Which of 14 crystals of space group P3m1 has an effective hole mass of 0.485 mₑ, within 0.030 mₑ? I worked through them one at a time with r2SCAN calculations in VASP. From earlier calculations I already had the band gap of each candidate:

```json
[
  {"candidate": "TiSi3O8", "band gap (eV)": 4.73},
  {"candidate": "Al3AsP2", "band gap (eV)": 1.69},
  {"candidate": "YAgSe2", "band gap (eV)": 2.13},
  {"candidate": "Zn2HgS3", "band gap (eV)": 0.75},
  {"candidate": "Sc2InBN4", "band gap (eV)": 1.25},
  {"candidate": "YAgS2", "band gap (eV)": 2.50},
  {"candidate": "CdHgSnSe3", "band gap (eV)": 0.54},
  {"candidate": "Ga3In3AsP5", "band gap (eV)": 1.02},
  {"candidate": "YInAsN", "band gap (eV)": 1.27},
  {"candidate": "LiSbS2", "band gap (eV)": 0.72},
  {"candidate": "AlGa3In4N8", "band gap (eV)": 0.30},
  {"candidate": "ZnCdPbSe3", "band gap (eV)": 1.28},
  {"candidate": "Al2Ga4As3P3", "band gap (eV)": 1.24},
  {"candidate": "ZnPbS2", "band gap (eV)": 1.09}
]
```

I chose the next candidate using a trend from earlier results: for crystals of space group P3m1, a larger band gap mostly means a larger effective hole mass. The first run, on YInAsN, gives 0.235 mₑ. That is too low. The next candidate has a larger band gap. It is YAgSe2, at 2.13 eV, and it gives 0.504 mₑ. So this is the crystal I was looking for.